**Value of biaxial strain in the (0001) plane giving a required strain normal to the plane for Zr3Si3N8 (R3)**

Sought: the biaxial strain in the (0001) plane at which Zr3Si3N8 (R3) has a strain normal to the plane of -1.2 %, within 0.1 %. Calculated with PBEsol in GPAW 26.7.0. Runs are possible only at the following settings: -2.4, -1.2, +1.2 and +2.4 %.

First run at -1.2 %: 0.6 %. The current value is too high. It is known that a crystal that is stretched in a plane usually gets thinner across it. The next setting is therefore +1.2 %, giving -0.6 %. By a straight line through the last two runs, the target lies near +2.4 %. At +2.4 %, the nearest available setting, the result is -1.2 %. The result is within the tolerance, and the search stops.